We want to find the biaxial strain in the (001) plane that brings the in-plane stress of TaNbP2 (Imm2) to 5.46 GPa, within 0.60 GPa. The in-plane stress is calculated with SevenNet-l3i5, using SevenNet 0.13.0. Only the settings -1.6, -0.8, +0.8 and +1.6 % can be used for the calculations.

At −1.6 %, the first calculation gives −5.93 GPa. The value so far is too low. Since more stretching needs more tensile stress, the next run moves to −0.8 %, which gives −2.97 GPa.

Drawing a straight line through the last two results gives about +1.48 % for the target. The closest setting that can be run is +1.6 %. It gives 5.78 GPa. With this result inside the tolerance, the search for 5.46 GPa is complete after three runs.